### Selecting a crystal by band gap from among crystals of three elements

Which of the 14 crystals of three elements has a band gap of 1.465 eV, to within 0.090 eV? The band gap is calculated for one candidate at a time with HSE06@PBE in GPAW 26.7.0. These calculations start from structures that had already been relaxed with PBEsol. Below, the candidates are listed together with their mean atomic mass, which is known beforehand.

```
candidate	structure	mean atomic mass (u)
ZrHf3Se8	Pmm2	104.9
TaNbO5	I4mm	50.6
Be4TeO7	F-43m	23.0
GaIn3O6	Pm	51.0
Rb2TeCl6	Fm-3m	56.8
Cs3AgO	P6_3/mmc	104.5
Pb2SeS	P3m1	131.4
SrZrO3	P4mm	45.4
SrCaS2	P4/mmm	48.0
LiGaS2	Pca2_1	35.2
ZnHgS2	P2	82.5
BaSeS3	P2_1/m	62.5
MgCdSe2	R-3m	73.7
Al2InP3	P3m1	43.6
```

Earlier results for crystals of three elements show that those with a higher mean atomic mass mostly have a smaller band gap, and this guides the choice of the next candidate.

We begin with LiGaS2, which gives 3.280 eV.

Too high. The next choice is ZnHgS2, whose mean atomic mass of 82.5 u is higher, and it yields 1.231 eV.

The last two results, joined by a straight line, indicate a mean atomic mass of around 77.1 u. The closest candidate still available is MgCdSe2 (73.7 u). Its result is 1.405 eV.

That matches the target within the tolerance, and the search stops.